### Screening crystals that contain antimony for a target minimum direct gap

Which of 12 crystals that contain antimony has a minimum direct gap of 1.19 eV, within 0.05 eV? The minimum direct gap is calculated with PBE+D3 in GPAW, one candidate at a time. Structures had been relaxed with PBEsol before these calculations.

Known mean atomic mass of the candidates:

| candidate | mean atomic mass (u) |
|---|---|
| Al3Sb2P (Cmc2_1) | 59 |
| B2SbAs (R3m) | 55 |
| Ga4SbAsP2 (I-4) | 67 |
| Al5In2Sb5P2 (Cm) | 74 |
| LiZnSb (P6_3mc) | 65 |
| Al2SbP (R3m) | 52 |
| Ca4Sb2O (I4/mmm) | 60 |
| GaAlSb2 (P3m1) | 85 |
| BiSbTe2Se (Cm) | 133 |
| GaAlSb2 (R3m) | 85 |
| Mg4SbNCl2 (I-4m2) | 38 |
| Al2In4Sb3P3 (Cm) | 81 |

In earlier results for crystals that contain antimony, the minimum direct gap is mostly smaller where the mean atomic mass is higher. Candidates are chosen accordingly.

First candidate: B2SbAs, giving 1.45 eV. Too high, hence a higher mean atomic mass. Ga4SbAsP2, at 67 u, gives 0.80 eV. The last two results, joined by a straight line, reach the target at a mean atomic mass of about 60 u. Of the remaining crystals, Ca4Sb2O with 60 u is closest. It gives 1.16 eV. The value falls inside the tolerance, so the search stops with this crystal.